# The biaxial strain in the (0001) plane at which Si4GeSn3 (R3m) reaches a target in-plane stress

The in-plane stress of Si4GeSn3 (R3m) is calculated at several values of biaxial strain in the (0001) plane with PBEsol in VASP, until it reaches −1.52 GPa to within 0.20 GPa. Calculations are available only at -1.6, -0.8, +0.8 and +1.6 %.

The first run, at −0.8 %, gives −1.06 GPa. At this stage the result is too high. It is known that more stretching needs more tensile stress, so the search moved to −1.6 %, which gave −2.06 GPa. The search ends without a match. Settings −1.6 % and −0.8 % are neighbours whose results bracket −1.52 GPa, yet both fall outside the tolerance. Of the two, −0.8 % comes closest at −1.06 GPa. Linear interpolation puts the target at roughly −1.17 %.